## On the biaxial strain in the (001) plane required for a given strain normal to the plane of TaNb2CN2 (Imm2)

I searched for the biaxial strain in the (001) plane that gives TaNb2CN2 (Imm2) a strain normal to the plane of −2.8 %, accepting a deviation of 0.3 %. All runs used r2SCAN with VASP. The available settings are limited to -3, -1.5, +1.5 and +3 %, so the answer has to be taken from among these.

At −1.5 %, the calculation gives 1.4 %. Because a crystal that is stretched in a plane usually gets thinner across it, and the current value is too high, the appropriate next step is +1.5 %. The run there gives −1.4 %. Drawing a straight line through the two most recent points puts the target near +3.0 %, so the next run is at +3 %, the closest setting available, and it yields −2.7 %. This lies within the tolerance, so the search ends here.